### Finding the share of Sr replaced by Li at which Sr (fcc) reaches a target lattice parameter a

Calculations at the PBEsol level in VASP 6.6.1 were used to locate the share of Sr replaced by Li at which Sr (fcc) attains a lattice parameter a of 4.2845 Å, to within 0.0800 Å. Runs can be carried out only at 0, 25, 75 and 100 %, with no intermediate settings.

The first run, at 0 %, gives 5.9213 Å.

With the first run placed at one end of the range of settings and its result too high, all remaining candidates lie on a single side. Among them, 75 % comes next, and it gives 4.9717 Å.

Moving in the same direction to 100 %, since the last step had not gone far enough, we find 4.3145 Å.

The result lies close enough to 4.2845 Å to fall within the tolerance, and no further runs are needed.

A full record of these runs, arranged in the order in which they were performed, is given in the table that follows.

| share replaced (%) | a (Å) |
|---|---|
| 0 | 5.9213 |
| 75 | 4.9717 |
| 100 | 4.3145 |